The task is to find, among 10 crystals of space group I4/mmm that contain platinum, one with a Young's modulus of 142.21 GPa, within 4.00 GPa. Candidates are calculated one by one with SevenNet-0 in SevenNet. Below are the candidates with their mean nearest-neighbour distance, taken from earlier calculations.

\begin{tabular}{lr}
\hline
candidate & mean nearest-neighbour distance (Å) \\
\hline
Co2PtSi6 & 2.341 \\
Al2NiPt & 2.593 \\
MnAl4Pt & 2.517 \\
Co2NiPt & 2.574 \\
Pd2Pt3 & 2.789 \\
Al6CuPt2 & 2.539 \\
Fe2CoPt & 2.590 \\
Fe2PdPt & 2.676 \\
MgPd2Pt5 & 2.785 \\
Ni2PdPt & 2.628 \\
\hline
\end{tabular}

We rely on a trend seen in crystals of space group I4/mmm that contain platinum. There, the Young's modulus is mostly higher when the mean nearest-neighbour distance is larger. The trend applies only to crystals of space group I4/mmm that contain platinum. The search begins with MgPd2Pt5. The result is 121.01 GPa. Below target. We move to a larger mean nearest-neighbour distance and calculate Pd2Pt3, at 2.789 Å. This gives 141.10 GPa. Pd2Pt3 gives 141.10 GPa and meets the target. The search needed two runs.